This page records a search for the biaxial strain in the (001) plane at which the volume per atom of Zr2HfTiO8 (I-4) comes to 11.04 Å³, with a tolerance of 0.02 Å³. All runs use PBEsol in SIESTA. Any answer must be taken from the settings that can actually be run, which are 0, +1, +2 and +3 %.

The search begins with a run at 0 %, giving 10.89 Å³. The current value is too low. It is known that stretching a crystal usually gives it more volume, so +2 % is the sensible next step. The run at +2 % gives 11.19 Å³. The linear estimate based on the last two results is about +1.0 %, so the next run is at +1 %, the nearest available setting. It gives 11.04 Å³. This is within tolerance. The answer is +1 %, where the value is 11.04 Å³, found after three runs.